**Tuning the mean nearest-neighbour distance of WS2 (P6_3/mmc) through the biaxial strain in the (0001) plane**

The aim of this part of the work was to locate the biaxial strain in the (0001) plane for which the mean nearest-neighbour distance of WS2 (P6_3/mmc) equals 2.388 Å within a tolerance of 0.001 Å. The calculations were carried out with LDA in SIESTA. Since runs are possible only at -2, -1, 0, +1 and +2 %, the answer is restricted to these values.

Starting at 0 %, we obtain 2.394 Å.

It is known that stretching a crystal usually moves its atoms apart. As the current result was too high, this pointed to -2 % as the next setting, and the run there gave 2.383 Å.

From a linear estimate through the previous two runs, the target should lie at about -1.1 %. The closest setting that can be used is -1 %, and it gives 2.389 Å.

This is close enough to the target of 2.388 Å to fall within the tolerance, which ended the search.